# A search of crystals that contain aluminium for a specified minimum direct gap

Which of 8 crystals that contain aluminium has a minimum direct gap of 1.52 eV, within 0.20 eV? We calculated the minimum direct gap with HSE06 in VASP 6.6.1, one candidate at a time. Structural relaxation had been carried out beforehand using PBEsol. For all candidates, the mean atomic mass is known in advance, as listed below.

```
candidate,mean atomic mass (u)
TiAl2PbO6 (P4/mmm),40.50
NaAlO2 (R-3m),20.49
TaAlFe2 (Heusler),79.91
La2ScAlO6 (P4/mmm),44.58
Sc2AlInN4 (Pmmm),35.97
AlGaBiP (Pmm2),84.16
AlPO4 (P2_1),20.33
Al2GaAs3 (P3m1),58.08
```

Earlier results for crystals that contain aluminium show that those with a higher mean atomic mass mostly have a smaller minimum direct gap. This trend was used to guide the choice among the candidates. For La2ScAlO6, the first candidate, the calculation yields 4.37 eV. With the value above the target, the search moved to TaAlFe2, a crystal with a higher mean atomic mass (79.91 u), which gives 1.79 eV. Fitting a straight line to the last two points, the target corresponds to a mean atomic mass near 83.61 u. AlGaBiP, at 84.16 u, is the nearest candidate left and yields 0.37 eV. With the target set at 1.52 eV, the search did not yield a matching crystal. The rule applied throughout, together with the results obtained, constrains the mean atomic mass of the wanted crystal to lie between 79.91 u and 84.16 u. None of the candidates not yet examined falls in this window, and the best approximation remains TaAlFe2, with 1.79 eV.